Find, among 13 crystals that contain gallium, one with a band gap of 4.1 eV within 0.1 eV. Each candidate is calculated in turn with MS2 in GPAW 26.7.0. The geometries come from an earlier relaxation with another method, PBEsol. Known beforehand is the mean atomic mass of every candidate:

| candidate | mean atomic mass (u) |
|---|---|
| Al3GaSb2As2 (Pm) | 68 |
| Ga2AsP (C2/m) | 61 |
| AlGa2InO6 (R3) | 38 |
| Ga3W (I4/mmm) | 98 |
| Ga3AsP2 (Cm) | 58 |
| AlGaCu2S4 (I-4) | 44 |
| Al5GaN6 (P31m) | 24 |
| MnGaPt2 (Heusler) | 129 |
| Al2GaInSbAsP2 (Pm) | 62 |
| AlGaO3 (Cm) | 29 |
| GaP (wurtzite) | 50 |
| AlGaS3 (Cm) | 39 |
| AlGa2P3 (Cc) | 43 |

Earlier results for crystals that contain gallium show that a higher mean atomic mass mostly goes with a smaller band gap. This guides the choice. We start with MnGaPt2: 0.0 eV. Too low, so the next pick has a lower mean atomic mass: AlGa2InO6, 38 u, giving 2.9 eV. This is too low, so a crystal with a lower mean atomic mass comes next: Al5GaN6, with a mean atomic mass of 24 u. It gives 4.1 eV. Its value matches 4.1 eV within the tolerance, so this is the crystal looked for.